The pressure is to be found at which Ta2NbSi6 (C222) has a mean nearest-neighbour distance of 2.5634 Å, within 0.0010 Å. Calculations are done with PBE in VASP 6.6.1. The available settings are limited to 0, 2.5, 5 and 7.5 GPa.

At 0 GPa, the first result is 2.5831 Å. The value so far is too high. Since pressure usually brings the atoms closer together, 2.5 GPa was run next. It gave 2.5729 Å. A straight line through the last two runs reaches the target at about 4.8 GPa. The nearest available setting, 5 GPa, gives 2.5633 Å. The target is reached within the tolerance, and the search is stopped.